The density of Al4GaAs5 (R3m) is to be brought to 3.83 g/cm³, within 0.01 g/cm³, by choosing the strain along [0001] under uniaxial stress. PET-OMat-S calculations in UPET are used. Runs can be made at -1.2, 0, +1.2 and +2.4 % only.

The search starts at 0 %. This gives 3.89 g/cm³. So far the value was too high. The search moved to +2.4 % because stretching a crystal usually lowers its density. This run gave 3.83 g/cm³. This is close enough to the target. The search took two runs in all.